The goal is a minimum direct gap of 1.694 eV for SnO2 (rutile), give or take 0.030 eV. The question is what thickness of a film with (100) faces gets there. We use PBE+D3(BJ) calculations in GPAW to find out. Before these calculations, the structures had been relaxed with PBEsol. Runs were possible at a fixed set of settings only. These were 4.8, 7.2, 9.5 and 11.9 Å.

At 11.9 Å, the calculation gives 1.348 eV.

A value that is too low at an end of the range leaves just one direction to go. So the search moves to 7.2 Å. This run gives 1.683 eV. This is close enough to the target of 1.694 eV. The search stops after two runs.